# Screening crystals that contain gallium for a target minimum direct gap

Using PBE in SIESTA, we calculate the minimum direct gap of 12 crystals that contain gallium one at a time until we find one at 1.9 eV, within 0.1 eV. The crystal structures were relaxed beforehand with PBEsol, a different method from the one used for these values.

For each candidate we already know the mean atomic mass, as shown below.

```
candidate           mean atomic mass (u)
Al2Ga4AsP5 (Pmm2)                   46.9
AlGa5P6 (Cm)                        46.8
Al3Ga3WO12 (R3)                     35.0
GaBO3 (R-3c)                        25.7
AlGaB2N4 (P3m1)                     21.8
Sc2AlGa3N6 (P3m1)                   34.2
Al3Ga2As4P (I-4m2)                  55.1
AlGa2As2P (Cm)                      57.9
Ga2O3 (R-3c)                        37.5
Al2GaInN4 (P3m1)                    36.8
Al2Ga2GeO8 (C2/m)                   30.3
ScGaIn2O6 (R3)                      44.0
```

Earlier results for crystals that contain gallium show that those with a higher mean atomic mass mostly have a smaller minimum direct gap. We use this to guide the choice of candidates.

The first candidate is GaBO3, and its minimum direct gap comes out as 4.1 eV. Since the value is too high, we picked Al3Ga2As4P, which has a higher mean atomic mass of 55.1 u. The result is 1.3 eV. The last two results define a straight line that reaches the target at a mean atomic mass of about 48.8 u. Among those left, Al2Ga4AsP5 is closest (46.9 u), and its result is 1.6 eV. From a linear estimate through the last two points, the target corresponds to a mean atomic mass near 38.7 u. The closest candidate left is Ga2O3, at 37.5 u, which yields 2.9 eV. A linear estimate from the two most recent results gives a mean atomic mass of about 44.7 u. The nearest remaining crystal is ScGaIn2O6, with 44.0 u, and it gives 2.6 eV. That is too high, so the next candidate should have a higher mean atomic mass. We chose AlGa5P6, whose mean atomic mass is 46.8 u, and it gives 1.8 eV. This is within the tolerance, so this crystal is the one sought.